Runs with PBEsol in CP2K search for the biaxial strain in the (001) plane that brings the mean nearest-neighbour distance of CeO2 (fluorite) to 2.3415 Å, within 0.0020 Å. Runs are possible only at -1.5, -0.75, 0, +0.75 and +1.5 %.

The first run, at 0 %, gives 2.3459 Å. So far the result is too high, and stretching a crystal usually moves its atoms apart. That points to -1.5 %, which gives 2.3302 Å.

Drawing a straight line through the last two results puts the target at about -0.42 %. The run at -0.75 %, the nearest setting, gives 2.3379 Å. Between -0.75 % and 0 %, two neighbouring settings, the result passes 2.3415 Å. Neither is close enough. -0.75 % is nearest, with 2.3379 Å. By a straight line, the target would be reached at about -0.41 %.

Below, each run from the text above appears in sequence.

```json
[
  {"strain (%)": 0, "mean nearest-neighbour distance (Å)": 2.3459},
  {"strain (%)": -1.5, "mean nearest-neighbour distance (Å)": 2.3302},
  {"strain (%)": -0.75, "mean nearest-neighbour distance (Å)": 2.3379}
]
```